Which of 15 crystals of space group P3m1 comes to an elastic constant C12 of 26 GPa, give or take 4 GPa? To find out, PBE calculations in VASP are run for one candidate at a time. Earlier calculations have already provided the mean nearest-neighbour distance of every candidate, summarised in the table that follows.

\begin{tabular}{lr}
\hline
candidate & mean nearest-neighbour distance (Å) \\
\hline
HgCdTe2 & 2.874 \\
CsAu3AsCl & 2.665 \\
ZrWC & 2.198 \\
Ga3AsPN & 2.207 \\
GaAlAs2 & 2.482 \\
GaAlN2 & 1.922 \\
ScAlInN3 & 2.191 \\
Li3LaBiP & 2.731 \\
GaAlP2 & 2.382 \\
GaBSbAs & 2.339 \\
ScAlP2 & 2.430 \\
ZrWGe & 2.651 \\
ZnCd2Te3 & 2.770 \\
YAgSe2 & 2.712 \\
Zn3SeS2 & 2.375 \\
\hline
\end{tabular}

Among crystals of space group P3m1, a larger mean nearest-neighbour distance has generally gone together with a lower elastic constant C12 in earlier results, which helps to decide which candidate to try.

Starting with YAgSe2, the calculation gives 41 GPa. That is too high, so a crystal with a larger mean nearest-neighbour distance is chosen next: ZnCd2Te3, whose mean nearest-neighbour distance is 2.770 Å. It gives 26 GPa. The value is close enough to the target of 26 GPa, so the search ends with this crystal.